The aim was to find the biaxial strain in the (001) plane at which the volume per atom of ZrO2 (P2_1/c) reached 11.989 Å³, within 0.040 Å³. This was answered with PET-MAD-S 1.6 calculations in UPET 0.3.1. No runs were possible between or beyond the listed settings, which were -3, -1.5, 0, +1.5 and +3 %.

The search began at -1.5 %, which gave 11.648 Å³.
With the value so far too low, the search moved to the side indicated by the physics, because stretching a crystal usually gives it more volume. The run at +1.5 % gave 12.004 Å³.
The result fell within the tolerance, and no further runs were needed.